# Bulk modulus across a set of crystals that contain ruthenium

Using PBEsol in VASP, the bulk modulus of 10 crystals that contain ruthenium is calculated one candidate at a time until one lies within 5 GPa of 183 GPa.

The formation energy of each candidate, known from earlier calculations, is listed below.

```
candidate     structure  formation energy (eV/atom)
Pt3Ru        Cu3Au type                        0.06
Ta3GaRu2         P4/mmm                       -0.23
Al3PtRu2           Cmmm                       -0.87
Al3NiRhRu          P4mm                       -0.83
NbRuSi     half-Heusler                       -0.33
CuAgIrRu           P4mm                        0.15
Co3RuSi8           Cmmm                       -0.51
TiRu6Mo          P4/mmm                       -0.09
YRu2P2           I4/mmm                       -1.11
Ga2Ru              Fddd                       -0.44
```

Earlier results for crystals that contain ruthenium show that those with a higher formation energy mostly have a higher bulk modulus. This trend guides the choice of candidates.

We start with TiRu6Mo, which gives 298 GPa. Above the target, the search moves to a lower formation energy and takes YRu2P2 (-1.11 eV/atom). This gives 182 GPa. With a result inside the tolerance, this is the crystal sought, found after two runs.